**Finding a crystal with the right elastic constant C11 among crystals of space group R3m that contain nitrogen**

Here we search 14 crystals of space group R3m that contain nitrogen for one with an elastic constant C11 of 227 GPa, with a tolerance of 10 GPa. Each step is a PET-OMat-S calculation in UPET for a single candidate.

The table below lists the formation energy of each candidate, taken from earlier calculations.

```
candidate   formation energy (eV/atom)
Zr3HfC3N                        -1.198
AlBSbN                          -0.197
Al5Ga2N7                        -1.175
GaAlN2                          -0.975
ZrHf6C4N3                       -1.380
Zr2Ti5C3N4                      -1.371
ZrCrCN                          -0.723
Al2In3Sb4N                       0.091
Y2Sc4AlN7                       -1.726
Sc2AlIn2N5                      -0.860
AlInSbN                         -0.017
B2PN                            -0.305
Al2InB2N5                       -0.587
Fe3CoN                           0.204
```

When we look at earlier results for crystals of space group R3m that contain nitrogen, a higher formation energy tends to go with a lower elastic constant C11. That gives us a sensible way to choose.

Starting with GaAlN2, we get an elastic constant C11 of 365 GPa. Too high. The next candidate should have a higher formation energy, so we take B2PN, at -0.305 eV/atom, and get 431 GPa. With B2PN, the search moved away from the target despite the rule of thumb. The formation energy does not decide everything, and we continue. To bring the value down toward the target, we try Fe3CoN, with a higher formation energy of 0.204 eV/atom. The result is 148 GPa. A linear estimate from the last two results suggests a formation energy of about 0.062 eV/atom. Among the crystals still left, Al2In3Sb4N is nearest, at 0.091 eV/atom. Its result is 57 GPa. For Al2In3Sb4N the value went the wrong way, which the rule of thumb did not predict. This shows the formation energy is only part of the story, and the search continues. To bring the value up toward the target, we try AlBSbN, with a lower formation energy of -0.197 eV/atom. The result is 217 GPa. We are now close enough to the target of 227 GPa, and this crystal is the one we wanted.